We seek the biaxial strain in its plane at which Sb2Te2S (single layer) has a mean nearest-neighbour distance of 2.889 Å, to within 0.001 Å, and determine it with LDA calculations in CP2K. Calculations are available only at the following settings: -0.75, 0, +0.75 and +1.5 %.

We begin at +1.5 % and obtain 2.896 Å. The value so far is too high. Since stretching a crystal usually moves its atoms apart, the next setting lies on the side that corrects this, and it is 0 %. It gives 2.882 Å. A linear estimate from the last two runs places the target near +0.75 %. We take the nearest available setting, +0.75 %, and obtain 2.889 Å. With this result inside the tolerance, the search is complete. It took three runs.